### Finding the strain along [110] under uniaxial stress at which Ga2In4Sb3As3 (P-4m2) reaches a target mean nearest-neighbour distance

Using PET-OMAD-S in UPET 0.3.1, I look for the strain along [110] under uniaxial stress at which Ga2In4Sb3As3 (P-4m2) reaches a mean nearest-neighbour distance of 2.625 Å, within 0.001 Å. I can run calculations only at the following settings: 0, +1, +2 and +3 %.

My first run is at 0 %. It gives 2.622 Å. The value so far is too low. Since stretching a crystal usually moves its atoms apart, I moved to +1 %, which gives 2.625 Å. This meets the target within the tolerance, which ends the search after two runs.